**The density of states near the Fermi level across crystals of four elements and the search for a desired value**

Among 10 crystals of four elements, we seek one whose density of states near the Fermi level is 0.44 states/eV per atom within 0.02 states/eV per atom, calculating candidates one by one with vdW-DF in SIESTA. The mean nearest-neighbour distance of every candidate is already known from previous calculations. The values are as follows.

| candidate | mean nearest-neighbour distance (Å) |
|---|---|
| Sr2HfRuO6 (I4/m) | 2.165 |
| Ti2BiSbO6 (Cm) | 2.014 |
| NbWCN (R3m) | 2.182 |
| Sr2NbRuO6 (I4/m) | 2.152 |
| Ti2Cu3RuW2 (I4mm) | 2.622 |
| Sr2TiRuO6 (I4/m) | 2.131 |
| Ti2CoCu3W2 (I4mm) | 2.581 |
| NbMoCN (R3m) | 2.169 |
| TiNbAl2Ru4 (P4/mmm) | 2.686 |
| Co2Ni2Si3Ge (Pm) | 2.331 |

The choice is guided by earlier results for crystals of four elements, in which the density of states near the Fermi level is mostly higher where the mean nearest-neighbour distance is larger.

First in line is Ti2CoCu3W2, with a calculated density of states near the Fermi level of 0.93 states/eV per atom. The value lies above the target, and Sr2TiRuO6, whose mean nearest-neighbour distance of 2.131 Å is smaller, is tried next. The result is 0.27 states/eV per atom. On a linear estimate from the last two results, the target corresponds to a mean nearest-neighbour distance of roughly 2.247 Å. The closest remaining candidate is NbWCN, at 2.182 Å, which yields 0.38 states/eV per atom. This is too low, so a crystal with a larger mean nearest-neighbour distance is taken next: Co2Ni2Si3Ge, whose mean nearest-neighbour distance is 2.331 Å. It gives 0.43 states/eV per atom. This crystal therefore meets the requirement, and the search is complete.